### Screening single layers that contain sulfur for a chosen electron affinity

Here the question was which of 9 single layers that contain sulfur reaches an electron affinity of 4.83 eV, to within 0.10 eV. The candidates were done one after another with HSE06 in VASP 6.6.1. The crystal structures themselves had been relaxed beforehand with a different method, rev-vdW-DF2.

Here is the band gap of each candidate, taken from earlier calculations:

\begin{tabular}{lr}
\hline
candidate & band gap (eV) \\
\hline
Sc2Ge2S5 & 1.48 \\
TiS2 & 1.71 \\
Ge4SeS3 & 1.78 \\
CrSBr & 1.94 \\
WS2 & 2.36 \\
HfSnS4 & 1.12 \\
GeSnS3 & 2.60 \\
CrPS4 & 2.20 \\
GeS & 2.35 \\
\hline
\end{tabular}

For single layers that contain sulfur, earlier results suggest a trend: the band gap and the electron affinity tend to move in opposite directions, so those with a larger band gap mostly have a smaller electron affinity. This guides which one to pick.

The search begins with Ge4SeS3. Its electron affinity is 3.14 eV. That is too low, so the next candidate should have a smaller band gap: Sc2Ge2S5, with a band gap of 1.48 eV. It gives 4.81 eV. This is close enough to the target of 4.83 eV, so the search ends here, after two runs.